## The ionisation energy of films that contain nitrogen and the choice of a candidate

Which of 8 films that contain nitrogen has an ionisation energy of 5.24 eV, within 0.05 eV? The ionisation energy is calculated with vdW-DF2 in SIESTA for one candidate at a time. The structures entering these calculations are those obtained earlier by relaxation with PBE. Earlier calculations give the band gap of each candidate, as listed below.

| candidate | crystal structure | film | band gap (eV) |
|---|---|---|---|
| Sc5GaN6(100) | C2/m | 20.3 Å | 0.297 |
| B2PN(11-20) | R3m | 5.8 Å | 1.372 |
| Ga2PN(11-20) | P3m1 | 3.6 Å | 2.174 |
| ScInN2(010) | C2/m | 6.5 Å | 0.359 |
| MgSiN2(010) | Pna2_1 | 16.2 Å | 3.069 |
| ZnGeN2(11-20) | R3m | 8.1 Å | 0.377 |
| MgSnN2(11-20) | P3m1 | 5.2 Å | 0.246 |
| BN(10-10) | wurtzite | 6.6 Å | 4.418 |

Earlier results for films that contain nitrogen show that those with a larger band gap mostly have a higher ionisation energy. This relation guides the choice among the candidates. For B2PN(11-20), the first candidate, the calculated ionisation energy is 5.68 eV. Since the value is too high, ZnGeN2(11-20) is chosen next for its smaller band gap of 0.377 eV. It yields 5.80 eV. Contrary to the rule of thumb, the result for ZnGeN2(11-20) moved away from the target. The band gap does not settle the matter, so further candidates follow. To bring the value down, a crystal with a smaller band gap is needed. MgSnN2(11-20), with 0.246 eV, gives 5.25 eV. This crystal is therefore the one sought, and the search ends.